# On the biaxial strain in the (001) plane at which InCuAgSn (Pm) attains a prescribed in-plane stress

To find the biaxial strain in the (001) plane that brings the in-plane stress of InCuAgSn (Pm) to -1.8 GPa within 0.2 GPa, a series of LDA calculations was run in CP2K. Calculations are, however, available only at -2.4, -1.2, +1.2 and +2.4 %, so the answer must be drawn from these settings alone.

The calculation at -1.2 % returns -1.0 GPa. -2.4 % is the setting taken next. The reasoning is straightforward: the value is at present too high, and more stretching needs more tensile stress. At -2.4 % the calculation gives -1.9 GPa. With the target met to within the tolerance, nothing further is required.